## Selecting from crystals of space group Amm2 that contain oxygen by density

Using r2SCAN in the unnamed code, candidates from 9 crystals of space group Amm2 that contain oxygen are calculated one after another until one has a density of 4.7 g/cm³, within 0.2 g/cm³. The table gives the known mean atomic mass for every candidate.

| candidate | mean atomic mass (u) |
|---|---|
| Ca2NbBiO6 | 47.80 |
| ScTaPb2O6 | 73.63 |
| Ga4SiSnO10 | 36.60 |
| MgZnSi4O10 | 22.63 |
| Ba2Sr2RuMoO8 | 55.35 |
| Zr2TiPb3O9 | 66.39 |
| RbLuTi2O6 | 45.22 |
| MgZn7O8 | 38.12 |
| In4SiSnO10 | 47.88 |

Earlier results for crystals of space group Amm2 that contain oxygen show that those with a higher mean atomic mass mostly have a higher density. This guides the choice here.

1. The first candidate is ScTaPb2O6. Its density comes out at 8.8 g/cm³.
2. That is too high, so a crystal with a lower mean atomic mass is next: Ga4SiSnO10, at 36.60 u. It gives 5.6 g/cm³.
3. Joining the last two results by a straight line points to a mean atomic mass of about 26.19 u. Among the rest, MgZnSi4O10, at 22.63 u, is closest. Its result is 3.9 g/cm³.

No match found. The expected mean atomic mass runs from 22.63 u to 36.60 u, based on the results so far and the search rule. No untried candidate lies in this interval. The nearest result was that of MgZnSi4O10, at 3.9 g/cm³.